The target is a density of 12.19 g/cm³ for Hf2Ge (I4/mcm), with a tolerance of 0.04 g/cm³. Runs with PET-MAD-S 1.6 in UPET are made at different values of the biaxial strain in the (100) plane until it is met. The accessible settings are limited to -1.5, 0, +1.5 and +3 %.

A first run at 0 % gives 12.45 g/cm³. So far the value is too high. The relevant fact is that stretching a crystal usually lowers its density. Accordingly, +1.5 % is tried next. Its result is 12.20 g/cm³. This lies within the tolerance of the target, and the search ends.